# A search over crystals of space group Imma for a target maximum zone-centre phonon frequency without LO shift

We have 11 crystals of space group Imma. We want one with a maximum zone-centre phonon frequency without LO shift of 594.00 cm⁻¹, give or take 20.00 cm⁻¹. Each candidate is calculated separately with PBEsol in the unnamed plane-wave code. Before any run, we have the mean atomic mass of each candidate. It is listed below.

| candidate | mean atomic mass (u) |
|---|---|
| PtSnS4 | 73.7 |
| PtSnTe4 | 137.4 |
| ZnAlInO4 | 38.7 |
| TiAlCu | 46.1 |
| TiMoN | 52.6 |
| PtSnSe4 | 104.9 |
| TiTaW | 137.6 |
| ScZnAlO4 | 28.8 |
| WSnS4 | 71.8 |
| Ca3SiSe | 45.5 |
| Cd2SnO4 | 58.2 |

For crystals of space group Imma, a higher mean atomic mass mostly goes with a lower maximum zone-centre phonon frequency without LO shift. That is what earlier results show. So it guides which candidate we pick. We calculate WSnS4 first and get 360.76 cm⁻¹. Below target. We go to ScZnAlO4, with its lower mean atomic mass of 28.8 u, and get 676.69 cm⁻¹. Use the last two results for a linear estimate. It gives a mean atomic mass near 40.1 u. The best match left is ZnAlInO4, at 38.7 u, which gives 645.88 cm⁻¹. The last two results define a straight line. That line reaches the target near a mean atomic mass of 55.4 u. So we take TiMoN, at 52.6 u, and get 638.69 cm⁻¹. Above target. We go to Cd2SnO4, with its higher mean atomic mass of 58.2 u, and get 592.10 cm⁻¹. This is close enough to 594.00 cm⁻¹. So this crystal is the one we wanted.